Goal: an effective hole mass of 0.953 mₑ, within 0.020 mₑ, among 11 crystals that contain tungsten. Candidates are calculated singly with GLLB-SC in GPAW 26.7.0. The geometries are those obtained by relaxing each crystal with PBE+D3(BJ). Table: band gap for each candidate, taken from earlier calculations.

| candidate | band gap (eV) |
|---|---|
| W2Mo2SeS7 (Pm) | 1.2 |
| WMoTeSe3 (P2/m) | 1.1 |
| WMoS4 (Cm) | 1.3 |
| WMoSe4 (Pmma) | 1.2 |
| WMo4S10 (Cm) | 1.2 |
| W2SeS3 (P2/m) | 1.3 |
| W4Se3S5 (P3m1) | 1.0 |
| W3MoSe6S2 (P3m1) | 0.7 |
| WSe2 (P6_3/mmc) | 1.3 |
| W4SeS7 (P3m1) | 1.2 |
| W2Mo2TeSe6S (P3m1) | 0.5 |

Among crystals that contain tungsten, a larger band gap mostly goes with a smaller effective hole mass, as earlier results show. The search uses this to pick candidates.

For the first candidate, W3MoSe6S2, the result is 1.127 mₑ. The value exceeds the target. A crystal with a larger band gap is next, W4Se3S5 with 1.0 eV, and it gives 0.959 mₑ. The match is within the tolerance, so the search over crystals is complete.